Search over biaxial strain in the (0001) plane for a target volume per atom of NbW3S8 (P-6m2)

At which biaxial strain in the (0001) plane does the volume per atom of NbW3S8 (P-6m2) reach 17.61 Å³, within 0.07 Å³? Calculations with GFN1-xTB in tblite answer this. Results can be obtained at -2.4, -1.2, 0, +1.2 and +2.4 % only.

The search starts at -1.2 %. The result is 16.59 Å³. So far the value is too low. It is known that stretching a crystal usually gives it more volume. This points to +1.2 % as the next setting. The result is 17.27 Å³. A linear estimate from the last two runs puts the target at about +2.4 %. The closest setting on offer is +2.4 %. It gives 17.61 Å³. This matches the target of 17.61 Å³ within the tolerance. The search stops here.